### The ionisation energy of films that contain tellurium and the search for a target value

Search over 11 films that contain tellurium for an ionisation energy of 5.04 eV within 0.05 eV. Method: PBEsol in GPAW 26.7.0, one candidate per run.

The table lists the band gap of every candidate, as known from earlier calculations.

```
candidate        crystal structure                     film  band gap (eV)
LiAuTe4(010)                  P2/c                    8.8 Å            0.6
Ge3TeSeS(010)                   Cm                    7.9 Å            0.7
NaSbTe2(11-20)                R-3m                    6.5 Å            0.2
Ge2BiSbTe5(010)                 Cm                    6.0 Å            0.6
ZnSnTeC(11-20)                 R3m                    7.6 Å            0.5
ZnGa2TeS3(101)                   –   9 Å, Te at the surface            1.5
MgCdTe2(11-20)                 R3m                    4.6 Å            2.4
Zn3Te2Se(10-10)                  –  11 Å, Se at the surface            1.5
GaAgTe2(110)                 I-42d                    4.5 Å            1.8
Zn5HgTe6(010)                   Cm                   19.5 Å            1.2
Pb3Te2Se(110)               I4/mmm                   12.7 Å            0.9
```

The choice is guided by earlier results for films that contain tellurium: a larger band gap mostly means a higher ionisation energy.

1. First: NaSbTe2(11-20), giving 4.37 eV.
2. The result is too low. Zn5HgTe6(010), with the larger band gap of 1.2 eV, follows and gives 5.04 eV.

So this crystal is the one sought.